Identifying a crystal with a target elastic constant C12 among crystals of space group Pm-3m

The task was to identify which of 9 crystals of space group Pm-3m has an elastic constant C12 of 23.1 GPa within 4.0 GPa. The elastic constant C12 was computed successively for individual candidates with MACE-MPA-0 in MACE. Earlier calculations provide the volume per atom for all candidates, as summarised below.

| candidate | volume per atom (Å³) |
|---|---|
| Ta4C | 16.0 |
| ZrIn3N4 | 13.1 |
| Eu3CoO4 | 14.9 |
| Cd3PbTe4 | 30.6 |
| La3AlN | 25.9 |
| Sc3GaN | 16.8 |
| HfIn3N4 | 12.9 |
| Lu3GaN4 | 12.6 |
| TiIn3N4 | 12.4 |

Earlier results establish a tendency within crystals of space group Pm-3m: those with a larger volume per atom mostly have a lower elastic constant C12. The candidates were chosen with this in mind.

For La3AlN, the first candidate, the calculation yields 39.8 GPa. The value lies above the target. The next candidate, Cd3PbTe4, has a larger volume per atom of 30.6 Å³ and gives 23.7 GPa. This agrees with the target of 23.1 GPa within the tolerance, so this crystal is the one sought, identified after two runs.